# Finding the biaxial strain in the (010) plane that gives AlGa6InN8 (Pm) a target density

This workflow looks for the biaxial strain in the (010) plane that brings the density of AlGa6InN8 (Pm) to 5.726 g/cm³, with a tolerance of 0.008 g/cm³. The calculations use PET-OMat-S in UPET. No run can be made at settings other than -1, -0.5, 0, +0.5 and +1 %.

Starting at 0 %, the calculation returns 5.767 g/cm³. The next setting follows from the fact that stretching a crystal usually lowers its density. Since the value so far is too high, the run is made at +1 %, and the result is 5.684 g/cm³. A linear estimate from the last two results places the target near +0.49 %. The next run is therefore at +0.5 %, the closest setting available, and it gives 5.726 g/cm³. That is close enough to the target of 5.726 g/cm³, and the search stops after three runs.

Each run mentioned above is summarised in the table that follows, in the order it was made.

| strain (%) | density (g/cm³) |
|---|---|
| 0 | 5.767 |
| 1 | 5.684 |
| 0.5 | 5.726 |